## A crystal with a set effective hole mass, sought among crystals of space group Cm

The 11 candidates are crystals of space group Cm, and the aim is an effective hole mass of 0.169 mₑ within 0.010 mₑ. Calculations use LAK in VASP 6.6.1, one candidate per run. Relaxation of the structures was done earlier, with r2SCAN, a different method.

Known band gap of the candidates, from previous calculations:

```
candidate	band gap (eV)
Al3SbAs2	1.448
MgCd4HgS6	1.806
Mg2Zn5CdO8	1.524
AlGa2BAs4	1.048
Ga5InSb5As	0.396
MgZnSe2	3.042
GaAlAs2	1.815
AlGaIn4N6	1.144
MgCd4HgSe4S2	1.443
AlIn5As6	0.866
AlGa2BP4	1.496
```

Earlier results for crystals of space group Cm show that those with a larger band gap mostly have a larger effective hole mass. This was used to guide the choice.

First candidate: Ga5InSb5As. Result: 0.071 mₑ. Too low. Next comes AlIn5As6, whose band gap is larger (0.866 eV). Result: 0.138 mₑ. A straight line through the last two points meets the target at a band gap of about 1.083 eV. AlGa2BAs4 is taken as nearest, at 1.048 eV, and gives 0.198 mₑ. No crystal was found after three runs. A band gap between 0.866 eV and 1.048 eV is indicated by the results and by the rule that guided the search. No untried candidate lies in this interval. The nearest value obtained was 0.198 mₑ, for AlGa2BAs4.